At which biaxial strain in the (100) plane does W3Mo2C5 (Cm) reach a volume per atom of 10.17 Å³, to within 0.02 Å³? This is settled by PBEsol calculations run in VASP 6.6.1. Runs can be done at -1.5, -0.75, 0, +0.75 and +1.5 % only.

The search starts at 0 %, which gives 10.26 Å³. Because stretching a crystal usually gives it more volume, a value that is too high means stepping toward -0.75 %. Result: 10.16 Å³. That is within tolerance, so the search stops here.